Finding the share of Ti replaced by Sn that gives ZrTiO4 (Pmma) a chosen formation energy

The share of Ti replaced by Sn is varied until the formation energy of ZrTiO4 (Pmma), calculated with PBEsol in VASP 6.6.1, lies within 0.0300 eV/atom of -3.1127 eV/atom. Calculations are available only at 0, 25, 50, 75 and 100 %.

The first result, at 100 %, is -2.6319 eV/atom.

At the first setting, which lies at one end of those available, the value is too high. It follows that the next candidate is 50 %. This run gives -2.9467 eV/atom.

By a straight line through the last two points the target lies at about 24 %. The run at 25 %, nearest to it, gives -3.0985 eV/atom.

That lies close enough to the target of -3.1127 eV/atom, and the search stops here.